This search concerns Zn2NiO3 (P-3m1). We want the biaxial strain in the (0001) plane at which its band gap is 1.734 eV, within 0.009 eV. All runs use r2SCAN+rVV10 in the unnamed code. Pick the setting from this list: -3, -2, -1 and 0 %. Other values cannot be run.

The search starts at -2 %, with a result of 1.717 eV.
This is too low. One run does not show which way to go. So we make a second run at 0 %. It gives 1.619 eV.
The last step went the wrong way. So we try -3 %, on the other side. This gives 1.761 eV.
We stop here. The target of 1.734 eV lies between the values from -3 % and -2 %, and no setting lies between them. Both values are outside the tolerance. -2 % comes closest with 1.717 eV. Interpolation gives an estimate of about -2.4 %.